Finding the strain along [010] under uniaxial stress that gives MgZnSiO4 (Imma) a target band gap

At what strain along [010] under uniaxial stress does the band gap of MgZnSiO4 (Imma) reach 3.305 eV, within 0.020 eV? We answer this with PBE+D3(BJ) calculations in SIESTA. Before the calculations, the structures were relaxed using r2SCAN. Only -2.4, -1.2, 0, +1.2 and +2.4 % can be used as settings for the runs.

The run at -1.2 % comes out at 3.357 eV. The value is above the target. With only one point the direction is unclear, so a second run at -2.4 % was made, giving 3.451 eV. Drawing a straight line through the last two results suggests about -0.5 %. The nearest setting we can use is 0 %, giving 3.266 eV. Neither -1.2 % nor 0 % gets within the tolerance of the target, although 3.305 eV lies between their results and the two settings are neighbours. The nearer is 0 %, giving 3.266 eV. Interpolating linearly gives about -0.5 %.